Among 10 crystals of space group Fm-3m, we look for one with a longitudinal speed of sound of 2.8 km/s, within 0.2 km/s. The longitudinal speed of sound is calculated with PBE using the unnamed code, for one candidate after another.

Earlier calculations already give the volume per atom of each candidate, as listed in the table below.

```
candidate  volume per atom (Å³)
Ba2TaAlO6                12.947
Cs2TlMoF6                21.854
Fe8CN                    10.799
Ba2ZrNbO6                14.535
KHf2TiO6                 13.875
Cs2NaMoF6                18.221
Tl2WCl6                  28.376
Cs2TiCl6                 33.066
MnFeNi6                  11.252
KSn2BiO6                 13.713
```

For crystals of space group Fm-3m, a larger volume per atom has mostly gone together with a lower longitudinal speed of sound in earlier results. We use this to decide which candidate to try. First we calculate KHf2TiO6 and obtain 6.4 km/s. This is too high, so a crystal with a larger volume per atom comes next: Tl2WCl6, with 28.376 Å³. It gives 2.0 km/s. Below the target: a smaller volume per atom is needed, and Cs2TlMoF6, at 21.854 Å³, gives 2.9 km/s. With this result the search ends: this crystal is the one that was looked for.